Calculations with PET-OMAD-S in UPET, made one candidate at a time, are used to find which of 10 crystals of space group I-42d that contain nitrogen reaches a Grüneisen parameter of 0.887, within 0.010. Previous calculations supply the Debye temperature of all the candidates, gathered in the table below.

| candidate | elastic Debye temperature (K) |
|---|---|
| TiAlN2 | 671.08 |
| ScInN2 | 388.70 |
| NaPN2 | 785.52 |
| CuPN2 | 668.17 |
| GaInN2 | 462.65 |
| MgGeN2 | 608.44 |
| InBN2 | 663.16 |
| LiPN2 | 906.76 |
| InAlN2 | 520.29 |
| GaAlN2 | 707.82 |

Previous results for crystals of space group I-42d that contain nitrogen suggest a useful rule: where the Debye temperature is higher, the Grüneisen parameter is mostly larger too. The search makes use of this.

Beginning with TiAlN2, we obtain a Grüneisen parameter of 0.733. The result falls short, pointing to a crystal with a higher Debye temperature. We take NaPN2, at 785.52 K, and obtain 0.886. With that result, the search has found its crystal, after two runs.